At which biaxial strain in the (0001) plane does the minimum direct gap of WSe2 (P6_3/mmc) come to 1.48 eV, within 0.01 eV? This is answered with calculations using PBE+D3(BJ) in VASP 6.6.1. At settings other than -1, -0.5, 0, +0.5 and +1 %, no runs could be done.

Starting at +0.5 % gives a value of 1.50 eV. This is too high, and one run does not show which way to go, so a second run is made at 0 %. It gives 1.56 eV.

The direction was wrong. A run on the other side, at +1 %, gives 1.44 eV. The search ended without a match. Between the adjacent settings +0.5 % and +1 % the result passes 1.48 eV, but neither setting is within the tolerance. The best is +0.5 %, with 1.50 eV, and a straight line between the two points reaches the target at about +0.67 %.